Which of 10 crystals of three elements has a band gap of 5.8 eV, within 0.2 eV? We calculate the band gap with HSE03 in VASP 6.6.1, one candidate at a time. The atomic positions and cell shapes were relaxed in advance, using PBEsol.

We already know the mean atomic mass of all candidates, as the following table shows.

| candidate | structure | mean atomic mass (u) |
|---|---|---|
| NiSb2O6 | P-31m | 44.2 |
| MgHgSe2 | P-6m2 | 95.7 |
| NaIO3 | P2_13 | 39.6 |
| Si2Ge2Sn | Cm | 64.0 |
| NaBrO3 | P2_13 | 30.2 |
| Al3GaTe4 | I-42m | 82.6 |
| MnCdSe2 | P3m1 | 81.3 |
| Eu2TeS | P4/mmm | 115.9 |
| GaAlN2 | P-4m2 | 31.2 |
| KCu3S2 | C2/m | 49.0 |

For crystals of three elements, earlier results point to an opposite trend: a higher mean atomic mass mostly means a smaller band gap. That trend guides our choice.

1. The first candidate is KCu3S2, and its band gap comes out at 1.4 eV.
2. The value lies below the target, so we turn to NaBrO3, whose mean atomic mass of 30.2 u is lower. It comes out at 5.8 eV.

This crystal matches the target of 5.8 eV, so the search ends after two runs.